Finding the strain along [0001] under uniaxial stress that gives Co2Ir (CdI2 type) its wanted density

The task: find the strain along [0001] under uniaxial stress that gives Co2Ir (CdI2 type) a density of 15.08 g/cm³, within 0.02 g/cm³. We use LDA in SIESTA. Only the settings -2.4, -1.2, 0, +1.2 and +2.4 % are available for a run, and the search stays within them.

At 0 %, the first calculation yields 14.86 g/cm³.

At this point the value is too low. The next run uses -2.4 %, because stretching a crystal usually lowers its density, and it gives 15.07 g/cm³. The search ends here, since the result matches 15.08 g/cm³ within the tolerance.